For Cd2HgSeS2 (P3m1), we look for the pressure that brings the density to 6.00 g/cm³, allowing a tolerance of 0.01 g/cm³. Each run is a SevenNet-0+D3(BJ) calculation in SevenNet 0.13.0. Only the following settings can be computed: 0, 0.5, 1, 1.5 and 2 GPa.

We start with 0.5 GPa and obtain 5.95 g/cm³.

We know that pressure raises the density. With the current value too low, this points to 1.5 GPa as the next setting, and the run there gives 6.06 g/cm³.

A linear estimate from the last two runs points to about 0.95 GPa. The nearest setting we can use is 1 GPa, and it gives 6.00 g/cm³.

This value is close enough to the target, so the search is finished.